### Looking through crystals of space group P4_12_12 for a given density

Among 11 crystals of space group P4_12_12, we want the one that reaches a density of 2.139 g/cm³, within 0.100 g/cm³. We compute the density with PBE in the unnamed code, one crystal after another.

We start with what we have, the mean atomic mass of every candidate:

```
candidate	mean atomic mass (u)
BeS	20.54
SiO2	20.03
ZnS	48.72
ZnSe	72.18
Se	78.97
BeTe	68.31
GaSb	95.74
MgS	28.18
TeO2	53.20
BAs	42.87
SiC	20.05
```

Here the mean atomic mass helps us. For crystals of space group P4_12_12, earlier results show that a higher mean atomic mass mostly means a higher density, so we pick candidates accordingly. Our first calculation, for GaSb, gives a density of 5.385 g/cm³. Since we're above the target, we try MgS, with its lower mean atomic mass of 28.18 u. It gives 2.088 g/cm³. That is the one we want, so we stop the search after two runs.